# Biaxial strain in the (110) plane and the density of MnPt (P4/mmm)

At which biaxial strain in the (110) plane does the density of MnPt (P4/mmm) reach 14.243 g/cm³, within 0.010 g/cm³? Calculations with PBEsol in GPAW answer this. The calculations can be done at -1, -0.5, 0, +0.5 and +1 % only.

The first run, at 0 %, gives 14.365 g/cm³.

The current result is too high. Because stretching a crystal usually lowers its density, the search turned to +0.5 %, which gave 14.301 g/cm³.

The last two runs define a straight line. It meets the target near +0.95 %. The nearest setting we can use is +1 %, which gives 14.241 g/cm³.

This is close enough to the target of 14.243 g/cm³. The search stops here.